Target volume per atom 18.794 Å³, tolerance 0.800 Å³, among 10 crystals of space group Imm2. Calculations one candidate at a time, PET-MAD-S 1.6 in UPET. The mean atomic mass is already known for each candidate:

\begin{tabular}{lr}
\hline
candidate & mean atomic mass (u) \\
\hline
GePbC14 & 28 \\
Al5Sb4P & 65 \\
GeBi2Te2Se2 & 129 \\
Ti2NbCN2 & 38 \\
Cu2SiSeS2 & 50 \\
Hf2NbCN2 & 82 \\
Zr2NbCN2 & 53 \\
ZrHf4CN4 & 87 \\
AlIn2Sb2As & 96 \\
HfNbVN3 & 61 \\
\hline
\end{tabular}

Guide for the search: in crystals of space group Imm2, earlier results pair a higher mean atomic mass mostly with a larger volume per atom. Starting with GePbC14, the volume per atom comes out as 7.980 Å³. A higher mean atomic mass should raise the result. Candidate Al5Sb4P (65 u) gives 27.478 Å³. The last two results, joined by a straight line, place the target near a mean atomic mass of 49 u. Of the remaining candidates, Cu2SiSeS2 (50 u) is closest. Result 18.536 Å³. This crystal is the one sought. Search complete.